### Tuning the ionisation energy of PtSnSe2S2 (single layer): a search over biaxial strain in its plane

The aim is to find the biaxial strain in its plane at which the ionisation energy of PtSnSe2S2 (single layer) reaches 6.243 eV, to within 0.009 eV. This is determined from calculations with HSE06 in VASP 6.6.1. The crystal structures were relaxed beforehand with PBE. Runs can be carried out at 0, +0.8, +1.6 and +2.4 %, and nowhere in between.

The search begins at 0 %, which gives 6.112 eV. A value below the target from the first run, taken at an end of the range, leaves only one direction open. Next in that direction is +0.8 %, with a result of 6.178 eV. A straight line through the last two runs reaches the target at about +1.59 %. The nearest available setting is +1.6 %, which gives 6.240 eV. This lies within the tolerance, so the search ends here.